# Data on In2AsP (R3m): density versus biaxial strain in the (11-20) plane

The search described below seeks the biaxial strain in the (11-20) plane at which In2AsP (R3m) has a density of 5.242 g/cm³, within 0.010 g/cm³, with every run done with GFN1-xTB in tblite. Runs are available at -2.4, -1.2, 0, +1.2 and +2.4 % and at no other settings, which means the setting in question can only be one of these.

At +2.4 %, the first value obtained is 4.987 g/cm³. It is known that stretching a crystal usually lowers its density. With the current value too low, this pointed the search toward 0 %, and the run there gave 5.113 g/cm³. A linear estimate from the last two results places the target near -2.5 %. The closest setting available is -2.4 %, where the value is 5.236 g/cm³. This satisfies the tolerance, and the search is complete.